# Picking a crystal by its substitution energy: a look at tin-doped crystals

Out of 11 tin-doped crystals, which one comes to a substitution energy of 3.447 eV, within 0.200 eV? We check the candidates one after another with r2SCAN+D3(BJ)-ATM in the unnamed plane-wave code. Earlier calculations already give the change in volume per atom of each candidate, as listed below.

```
candidate    crystal structure                                                               defect  change in volume (%)
ZnGeSb2                  I-42d                                           Sn-doped, cell of 32 atoms                 -0.10
PdBi2                   I4/mmm  Sn-doped, −1.2% biaxial strain in the (001) plane, cell of 27 atoms                 -0.41
Si4GeC3                   Amm2                                           Sn-doped, cell of 32 atoms                  0.95
Hf4CN2                   I-4m2                                           Sn-doped, cell of 35 atoms                  0.97
Na3VO4                   I-42m                                           Sn-doped, cell of 32 atoms                  3.02
Mg2TaN3                   C2/m                                           Sn-doped, cell of 36 atoms                  0.90
AlCu2BS4                   I-4                                           Sn-doped, cell of 32 atoms                  2.93
Zn2PN3                  Cmc2_1                                           Sn-doped, cell of 36 atoms                  4.02
InSe                       R3m                                           Sn-doped, cell of 28 atoms                  0.85
Al5In2As4P3                R3m                                           Sn-doped, cell of 42 atoms                  1.84
Mg2GeO4                 spinel                                           Sn-doped, cell of 56 atoms                  1.54
```

The choice is guided by a pattern seen earlier in tin-doped crystals. Those whose change in volume per atom is larger mostly have a higher substitution energy.

The first candidate is Sn-doped ZnGeSb2, with a substitution energy of 0.527 eV.

Since the value falls short, we look for a larger change in volume per atom and choose Sn-doped Mg2GeO4, with 1.54 %. Its result is 0.679 eV.

The result is below the target, so we turn to a crystal with a larger change in volume per atom, namely Sn-doped Na3VO4 (3.02 %), which gives 7.264 eV.

The last two results, joined by a straight line, reach the target at a change in volume per atom of about 2.16 %. Among the remaining crystals, Sn-doped Al5In2As4P3 is nearest with 1.84 %, giving 2.775 eV.

That falls short of the target, which points to a larger change in volume per atom. The choice is Sn-doped AlCu2BS4, with a change in volume per atom of 2.93 %, and it comes out at 3.441 eV.

That settles it: this crystal is the one we were after.